**A screen of crystals of space group R3m that contain selenium by formation energy**

We looked among 10 crystals of space group R3m that contain selenium for one whose formation energy came to -0.2027 eV/atom, within 0.0200 eV/atom, calculating one candidate after another with rev-vdW-DF2 in VASP 6.6.1.

The mean atomic mass was already known for every candidate, as the table below lists.

| candidate | mean atomic mass (u) |
|---|---|
| GeSe | 76 |
| VSe2 | 70 |
| Ga3BiTe4Se2 | 109 |
| Zn4SnTe4Se | 97 |
| BiSb3Te3Se3 | 119 |
| BiAs3Te4Se2 | 110 |
| Ge4Se3S | 70 |
| V2TeSe2 | 77 |
| NbVSe4 | 77 |
| GePbSe3 | 103 |

The choice of candidates drew on a pattern seen earlier in crystals of space group R3m that contain selenium: where the mean atomic mass was higher, the formation energy was mostly higher as well.

The first candidate was V2TeSe2, with a formation energy of -0.4375 eV/atom.

The result fell short, so a crystal with a higher mean atomic mass came next. Zn4SnTe4Se, at 97 u, gave -0.2504 eV/atom.

A linear estimate from the last two results pointed to a mean atomic mass of roughly 102 u. The closest candidate left was GePbSe3 (103 u), which gave -0.2155 eV/atom.

That was close enough to -0.2027 eV/atom, so this crystal was the one the search had been looking for. It took three runs.